This search looks for the strain along [010] under uniaxial stress at which the band gap of W4TeSe4S3 (Cm) equals 0.90 eV, to within 0.01 eV. All runs are done with r2SCAN+D3(BJ) in GPAW. Runs can only be done at -1.6, -0.8, 0, +0.8 and +1.6 %.

The first run, at 0 %, gives 0.97 eV. That is too high. One run does not show which way to go, so a second run is made at +0.8 %. It gives 0.90 eV. This is within the tolerance, and the search ends after two runs.